### Search over thickness of a film with (11-20) faces for a chosen minimum direct gap of Zn2CdHgS4 (P3m1)

The task is to find the thickness of a film with (11-20) faces at which the minimum direct gap of Zn2CdHgS4 (P3m1) reaches 1.980 eV, within 0.040 eV. Calculations with PBEsol in the unnamed code answer this. Calculations are available only at 3.9, 5.9, 7.9 and 9.8 Å.

The starting point is 9.8 Å. There the value is 1.546 eV. A value that is too low came from the first run. That run used a setting at the end of the range. The remaining candidates all lie on one side. 5.9 Å comes next. The result is 2.002 eV. The tolerance is met. The search took two runs in total.